# Looking through crystals of two elements for the right maximum zone-centre phonon frequency without LO shift

To find which of 11 crystals of two elements has a maximum zone-centre phonon frequency without LO shift within 50.0 cm⁻¹ of 1334.1 cm⁻¹, I calculated the candidates in turn with PBE, using VASP. Earlier calculations give the volume per atom for each candidate, as follows:

```
candidate    structure  volume per atom (Å³)
Ti7Nb            Im-3m                17.200
NaHg2           P6/mmm                25.913
AlCu              Pmmn                13.708
WSi2            I4/mmm                13.676
CeB6             Pm-3m                 9.966
ZnPt            P4/mmm                14.623
WMo          CsCl type                15.978
AlRh         CsCl type                13.520
MoGe2           I4/mmm                15.399
KPb2       cubic Laves                37.042
ZrH           P4_2/mmc                13.101
```

The choice was guided by earlier results on crystals of two elements: those with a larger volume per atom mostly have a lower maximum zone-centre phonon frequency without LO shift.

The first crystal I calculated was KPb2, which gave 96.4 cm⁻¹.

Too low. Next I took WMo, whose volume per atom is smaller (15.978 Å³), and got 182.7 cm⁻¹.

As the last result was too low, the search moved to a smaller volume per atom and took CeB6 (9.966 Å³), giving 1302.5 cm⁻¹.

That makes this the crystal I was after, matching 1334.1 cm⁻¹ closely enough.